Our aim is to find the isotropic strain at which BaS (rock salt) has a minimum direct gap of 2.29 eV, within 0.01 eV. To this end we carry out a series of PBE calculations in the unnamed plane-wave code. Here the choice is limited: a run can be performed at -3, -2.5, -2, -1, -0.5, 0, +0.5, +1.5, +2, +2.5 and +3 %, and at no other setting.

The first run, at 0 %, gives 2.35 eV. We are above the target and need a second point to see which way to go. At -2.5 % the calculation gives 2.18 eV. If we draw a straight line through the last two results, it meets the target at roughly -0.88 %. We therefore run at -1 %, the closest setting available, and obtain 2.29 eV. This meets the target of 2.29 eV within the tolerance, which brings the search to an end.